The task is to pick, from 10 crystals of space group Amm2 that contain tellurium, a crystal whose density is 7.217 g/cm³, within 0.100 g/cm³. The density is computed with MACE-MPA-0 in MACE, one candidate after another. For each candidate, the known mean atomic mass is given in the following table.

| candidate | mean atomic mass (u) |
|---|---|
| Zn3BeTe4 | 89.44 |
| GaInTeSe | 97.78 |
| Cd2Pb4TeSe4S | 127.43 |
| Ga4Tl4Te6SeS | 123.32 |
| Zn4TeS3 | 60.66 |
| Zn2TeSe | 84.33 |
| Sc3Zr3FeTe2 | 79.95 |
| Mg2Zn2TeS3 | 50.39 |
| ZrTeO5 | 42.69 |
| Ga4TeSeS2 | 68.70 |

To choose the next candidate, it helps that for crystals of space group Amm2 that contain tellurium a higher mean atomic mass has mostly gone with a higher density in earlier results.

Starting with GaInTeSe, the calculated density is 5.505 g/cm³. That is too low, so the next candidate should have a higher mean atomic mass: Cd2Pb4TeSe4S, with 127.43 u. It gives 7.341 g/cm³. The linear estimate from the last two results is a mean atomic mass of roughly 125.43 u. Ga4Tl4Te6SeS, with 123.32 u, is the closest of those left, and its result is 6.489 g/cm³. To sum up the three runs: the results and the search rule point to a mean atomic mass somewhere between 123.32 u and 127.43 u for the crystal we want. Looking through the candidates not yet tried, none has a mean atomic mass in that interval. The best result so far remains 7.341 g/cm³, for Cd2Pb4TeSe4S.